We search 14 crystals that contain oxygen for one with a density of 5.6 g/cm³ within 0.2 g/cm³, calculating the density with N12 in VASP 6.6.1 for one candidate at a time.

The table below lists the mean atomic mass of each candidate, which is known beforehand.

| candidate | structure | mean atomic mass (u) |
|---|---|---|
| TiZn2PbO6 | R3 | 48 |
| LiNbO3 | R3c | 30 |
| Sb2SeO2 | I4/mmm | 71 |
| Rb2KTaNb2O9 | P3m1 | 48 |
| BaSrTi2O6 | R3m | 42 |
| ZnWO4 | P2/c | 52 |
| MgSiO3 | R3c | 20 |
| CaO | rock salt | 28 |
| LuAuO2 | P6_3/mmc | 101 |
| BaZn3O4 | Cmmm | 50 |
| Ca2LiRuO6 | I4/m | 28 |
| ZrO2 | rutile | 41 |
| SrO | rock salt | 52 |
| SrO | zinc blende | 52 |

Earlier results for crystals that contain oxygen show that those with a higher mean atomic mass mostly have a higher density, and this trend guides the choice among the candidates. The first candidate, Sb2SeO2, gives 7.2 g/cm³. The value exceeds the target, and we choose ZnWO4, whose mean atomic mass is lower at 52 u. It gives 8.0 g/cm³. With ZnWO4, the result moves the wrong way, against the rule of thumb. This means mean atomic mass does not account for everything, and we go on with the search. To bring the value down, we select CaO, whose mean atomic mass of 28 u is lower, and obtain 3.5 g/cm³. The last two results place the target at a mean atomic mass of about 39 u on a straight line. Nearest among the remaining crystals is ZrO2 (41 u), which gave 5.4 g/cm³. This crystal meets the requirement, and no further candidates need checking.